We set out to find which of 11 films that contain arsenic has an electron affinity of 3.81 eV, within 0.04 eV, calculating the electron affinity with HSEsol in VASP for one candidate at a time. Structural relaxation had already been carried out with r2SCAN before these values were calculated.

Earlier calculations have already given the band gap for every candidate, and these values are collected in the following table.

| candidate | crystal structure | film | band gap (eV) |
|---|---|---|---|
| GaIn2AsP2(010) | Cc | 12.3 Å | 1.678 |
| RbPb2AsBr2(11-20) | P-6m2 | 6.4 Å | 1.067 |
| B3SbAs2(010) | Imm2 | 15.7 Å | 0.604 |
| AlInAs2(11-20) | P3m1 | 4.1 Å | 2.550 |
| AlIn2As3(100) | I-4m2 | 8.4 Å | 1.664 |
| KHgAs(11-20) | P6_3/mmc | 9.0 Å | 1.405 |
| KSnAs(10-10) | P6_3mc | 3.6 Å | 1.108 |
| Al3AsPN(11-20) | P3m1 | 3.7 Å | 2.422 |
| NaBeAs(11-20) | P6_3/mmc | 9.6 Å | 2.127 |
| Ga2In2SbAs3(010) | Cm | 4.2 Å | 2.099 |
| AlGaSbAs(11-20) | R3m | 4.2 Å | 2.179 |

Since earlier work on films that contain arsenic found that a larger band gap usually accompanies a smaller electron affinity, the candidates were chosen with this in mind. We began with B3SbAs2(010) and obtained an electron affinity of 4.58 eV. With the value above the target, we moved to AlIn2As3(100), whose band gap of 1.664 eV is larger, and found 3.80 eV. The search therefore stopped with this crystal as the one being looked for.